## Share of Si replaced by Ge required for a target lattice parameter a in Si2N2O (Cmc2_1)

The question here is at which share of Si replaced by Ge the lattice parameter a of Si2N2O (Cmc2_1) reaches 8.981 Å, within 0.020 Å. Calculations with MACE-MPA-0 in MACE are used to answer it. Runs are possible at 0, 25, 50, 75 and 100 % and at no other setting.

We start at 50 %, which gives 9.228 Å.

The value is too high, and a single run does not indicate the direction. A second run at 100 % therefore follows, and it gives 9.422 Å.

The result moved away from the target. The next run therefore goes to the other side, at 25 %, and gives 9.082 Å.

The straight line through the last two points crosses the target at about 3 %. Running at 0 %, the closest available setting, gives 8.973 Å.

This is within the tolerance, so the search ends here after four runs.

For reference, all runs are collected in the following table in the order they were made.

```
share replaced (%)  a (Å)
50                  9.228
100                 9.422
25                  9.082
0                   8.973
```